Search over pressure for a target density of Cs2SnPbBr3Cl3 (Pm)

The density of Cs2SnPbBr3Cl3 (Pm) should reach 4.24 g/cm³ within 0.04 g/cm³. The pressure is varied to find the point. Method: PBE+D3(BJ), program: VASP. Calculations can be done for 0, 1.5, 3 and 4.5 GPa and for no other settings.

The search starts at 1.5 GPa, which gives 4.52 g/cm³.

The result is too high. From physics, pressure raises the density. That points to 0 GPa as the next setting. 0 GPa gives 4.26 g/cm³. The target was 4.24 g/cm³. This result is within the tolerance. No further runs are needed.